Here the aim is to adjust the pressure until the volume per atom of Li2AuSn (F-43m) comes within 0.060 Å³ of 15.443 Å³. Each run is a calculation with PBEsol in VASP 6.6.1. Only the settings 0, 1.5, 3, 4.5 and 6 GPa are available for the calculations.

At 3 GPa, the calculated value is 15.995 Å³. Our result is too high, and we use what is known to decide the next step. As pressure lowers the volume per atom, the appropriate setting is 6 GPa. With it we obtain 15.455 Å³. At 6 GPa we obtain 15.455 Å³, which is within the tolerance. The search is complete after two runs.